At which strain along [010] under uniaxial stress does the density of TaNb2Al7Ni2 (Cm) reach 6.17 g/cm³, within 0.01 g/cm³? PET-OMat-S calculations in UPET 0.3.1 answer this. Calculations are available only at -3, -1.5, 0, +1.5 and +3 %.

A first calculation at +3 % yields 6.00 g/cm³.
So far the value is too low. It is known that stretching a crystal usually lowers its density. Accordingly 0 % is tried next and yields 6.11 g/cm³.
A straight line through the last two runs reaches the target at about −1.6 %. The nearest available setting, −1.5 %, gives 6.17 g/cm³.
This is within the tolerance of the target, and the search ends after three runs.